The question is which of 11 crystals that contain hafnium has an effective hole mass of 1.9 mₑ, within 0.1 mₑ. I calculated the effective hole mass with GLLB-SC in GPAW, one candidate at a time. For the geometries, I used structures that had already been relaxed with PBEsol, a different method.

For each candidate, the band gap is already available from earlier calculations:

| candidate | band gap (eV) |
|---|---|
| HfSnS4 (Imma) | 1.27 |
| HfSiO4 (I4_1/amd) | 8.88 |
| HfTiO4 (I4_1md) | 4.54 |
| ZrHfSi2O8 (I-4) | 7.60 |
| HfSnS4 (I-4) | 2.90 |
| HfSiGe4N8 (R3m) | 3.14 |
| Hf3SnO8 (I-42m) | 6.39 |
| ZrHfGeSnO8 (Pm) | 4.32 |
| HfSnN2 (Ima2) | 2.64 |
| HfSi2C3 (P6_3mc) | 2.04 |
| Hf3Ge3N8 (P-6) | 3.20 |

Looking at earlier results for crystals that contain hafnium, those with a larger band gap tend to have a larger effective hole mass. I used that to pick candidates.

HfSiGe4N8 comes first, at 1.0 mₑ. Too low means going to a larger band gap. For Hf3SnO8 (band gap 6.39 eV) the result is 1.9 mₑ. This one meets the target of 1.9 mₑ, so the search ends here after two runs.